The aim is to establish, by PBEsol calculations in the unnamed plane-wave code, the strain along [100] under uniaxial stress at which the transverse strain of Pb3SeS2 (Immm) equals 0.501 % to within 0.050 %. Runs are limited to -1.5, -0.75, +0.75 and +1.5 %, and no intermediate settings are available.

We began at -0.75 %, which gives 0.243 %. Because a crystal that is stretched in one direction usually shrinks across it, a value that is too low points towards -1.5 %. That setting is run next and yields 0.485 %. The value falls within tolerance, which concludes the search after two runs.